This search looks for the pressure giving SiGe (Cm) a volume per atom of 23.6 Å³, with a tolerance of 0.1 Å³. Each run is a GFN1-xTB calculation in tblite. Only 0, 1, 2 and 3 GPa are on offer as run settings.

A first calculation at 3 GPa comes out at 23.0 Å³. Because pressure lowers the volume per atom, and the current value is too low, 2 GPa is the setting to try next. It gives 23.3 Å³. The last two runs, joined by a straight line, point to roughly 1.0 GPa. Running at 1 GPa, the nearest available, gives 23.6 Å³. Inside the tolerance, so no further runs are needed. Three runs in all.